**Finding the strain along [001] under uniaxial stress that gives LiCuB2C2 (Imm2) the wanted volume per atom**

For LiCuB2C2 (Imm2) I looked for the strain along [001] under uniaxial stress that gives a volume per atom of 8.13 Å³, accepting a deviation of up to 0.01 Å³. The calculations were done with PBEsol in VASP 6.6.1. For this check, calculations are possible at -0.8, 0, +0.8 and +1.6 % only, and I cannot add intermediate settings.

The first run, at 0 %, gives 8.06 Å³.

Status: the value is too low. From physics, stretching a crystal usually gives it more volume. I therefore ran +0.8 % next, which returned 8.09 Å³.

From the last two runs, a linear estimate points to about +1.87 %, so I chose +1.6 % as the nearest available setting. It gives 8.13 Å³.

This value is acceptable, and I stopped the search.